# Minimum direct gap of BiSbTeSe2 (single layer) as a function of strain along a shortest lattice vector under uniaxial stress

At which strain along a shortest lattice vector under uniaxial stress does the minimum direct gap of BiSbTeSe2 (single layer) reach 1.15 eV, within 0.01 eV? Calculations with PBE+D3(BJ) in GPAW 26.7.0 answer this. Values are available at 0, +1, +2 and +4 %. Other settings have no entries.

At 0 %, the first run gives 1.25 eV. The first run used a setting at one end of the range. Its result was too high. Only settings on one side are left. The next run uses +2 % and gives 1.16 eV. The result is within the tolerance, so no further run is needed.